Task: find the biaxial strain in the (001) plane at which GaInSe2 (P4/mmm) has a volume per atom of 22.5 Å³ (tolerance 0.1 Å³). Method: PET-OMAD-S, in UPET 0.3.1. Runs can be made only at 0, +1.5, +3 and +4.5 %.

Starting at +4.5 %: 23.7 Å³. It is known that stretching a crystal usually gives it more volume. With the value too high, the search moves to +1.5 %, which gives 22.8 Å³. Estimate (straight line, last two runs): +0.5 %. Available setting closest to it: 0 %, with 22.5 Å³. That meets the target of 22.5 Å³ within the tolerance, so no further run is needed.